This record addresses the following question: which of 14 crystals of two elements has an electronic permittivity of 5.9, within 0.2? The electronic permittivity is calculated for one candidate at a time with LDA in VASP.

For reference, the band gaps of the candidates, taken from earlier calculations, are as follows.

| candidate | structure | band gap (eV) |
|---|---|---|
| BN | zinc blende | 4.378 |
| SiS2 | I-42d | 2.632 |
| Li2O | antifluorite | 4.928 |
| TiO2 | P3_221 | 3.419 |
| CaF2 | fluorite | 7.365 |
| SiO2 | P4_32_12 | 5.505 |
| MgO | rock salt | 5.037 |
| AlP | zinc blende | 1.426 |
| LiF | zinc blende | 7.930 |
| Al2O3 | R-3c | 6.373 |
| TiO2 | I4_1/amd | 2.037 |
| HfO2 | I4_1/amd | 4.343 |
| Y2O3 | P-3m1 | 4.122 |
| Ta2O5 | I4/mmm | 1.531 |

For crystals of two elements, earlier results indicate that band gap and electronic permittivity mostly move in opposite directions. Candidates with a larger band gap are therefore expected to have a lower electronic permittivity.

1. MgO is taken first. Its electronic permittivity comes out as 3.1.
2. Too low, so the search moves to a smaller band gap. TiO2 (I4_1/amd), with 2.037 eV, gives 6.7.
3. The straight line through the two most recent results reaches the target at a band gap of about 2.704 eV. SiS2, whose band gap of 2.632 eV is nearest, yields 5.8.

As the result falls within the tolerance, this crystal is the one the search was for.